Choosing the thickness of a film with (100) faces for Ca4SbPO (I4mm) to reach a set mean nearest-neighbour distance

This search looks for the thickness of a film with (100) faces that brings the mean nearest-neighbour distance of Ca4SbPO (I4mm) to 2.4697 Å, with a tolerance of 0.0020 Å, using LDA calculations run in SIESTA 5.4.2. The available settings for this search are 4.5, 6.8, 9.1 and 11.3 Å, so the answer has to be taken from these alone.

The initial setting is 9.1 Å, and it gives 2.4945 Å.

That result is too high. To see which direction lowers it, a second run is made at 4.5 Å, giving 2.4708 Å. This lies within the tolerance, which completes the search.